Here 12 crystals of four elements are checked one at a time for an effective electron mass of 0.28 mₑ, to within 0.03 mₑ, using PBE in GPAW. From earlier calculations, we already know the band gap of every candidate. The table lists them.

```
candidate	structure	band gap (eV)
ZrHf2SiO8	P2	3.64
MgZn4CdO6	Cm	0.81
CaMoSnO6	P312	1.97
Cs2NaLaF6	Fm-3m	6.58
HfSiSnO6	P2	3.40
Zn2Pb2TeSe3	Fmm2	0.51
LiZnAlF6	P312	5.56
ScInSi2O7	C2	3.51
Si2SnCO8	P3	2.64
Li2ZnSnS4	I-42m	1.74
MgZnRh4O8	F-43m	0.78
Zn2SiGeAs4	I-4	0.40
```

The choice is guided by earlier results for crystals of four elements. There, crystals with a larger band gap mostly had a larger effective electron mass.

We start with Si2SnCO8 and get 0.82 mₑ. The result is too high. We move to Zn2SiGeAs4, whose band gap is smaller at 0.40 eV, and get 0.03 mₑ. Drawing a straight line through the last two results, the target should lie near a band gap of 1.11 eV. The closest remaining candidate is MgZn4CdO6 (0.81 eV), which gave 0.16 mₑ. The value falls short, so we pick Li2ZnSnS4, with a larger band gap of 1.74 eV. Its result is 0.27 mₑ. This crystal meets the target, and we stop.